Search over biaxial strain in the (100) plane for the target band gap of Si3Ge3N8 (C2)

At which biaxial strain in the (100) plane does the band gap of Si3Ge3N8 (C2) come to 2.836 eV, within 0.020 eV? Calculations with PBEsol in VASP 6.6.1 answer this. The set of permitted settings is 0, +1.5, +3 and +4.5 %. Runs outside this set are not possible.

A first calculation at 0 % returns 2.922 eV.

The first run used an end setting of the range and the result was too high. Only settings on one side remain. The next run uses +1.5 %, which gives 2.842 eV.

The result meets the target of 2.836 eV within tolerance. The search ends after two runs.